The task: find the strain along [110] under uniaxial stress at which TiCoSb (half-Heusler) has a uniaxial stress of -2.5 GPa, to within 0.5 GPa. Each run is a PBEsol calculation in the unnamed plane-wave code. The choice is limited to -2.4, -1.2, +1.2 and +2.4 %, the only settings at which runs can be made.

Start with +2.4 %: the result is 4.7 GPa. Because more stretching needs more tensile stress, a value that is too high points to -1.2 %. That run gives -2.4 GPa. The result is within the tolerance, so no more runs are needed. The search took two runs.